# Finding the biaxial strain in the (001) plane that gives Pb4SeS3 (Cmmm) a chosen maximum zone-centre phonon frequency without LO shift

For Pb4SeS3 (Cmmm) I look for the biaxial strain in the (001) plane at which the maximum zone-centre phonon frequency without LO shift comes to 205.9 cm⁻¹, within 0.9 cm⁻¹, using PBE calculations in the unnamed plane-wave code. My calculations are limited to the following settings: -3, -1.5, 0, +1.5 and +3 %.

I begin at -1.5 %, which gives 212.7 cm⁻¹. That is too high, and a single run does not tell me which way to go, so I try -3 % next. This gives 226.8 cm⁻¹. The value moved the wrong way. I try 0 %, on the opposite side, and obtain 210.4 cm⁻¹. Drawing a straight line through the last two results, I expect the target near +0.8 %. I take the closest available setting, +1.5 %, and get 208.3 cm⁻¹. A linear estimate based on the last two runs points to about +3.2 %. At +3 %, the nearest available setting, the result is 206.1 cm⁻¹. This is close enough to the target of 205.9 cm⁻¹, and the search ends after five runs.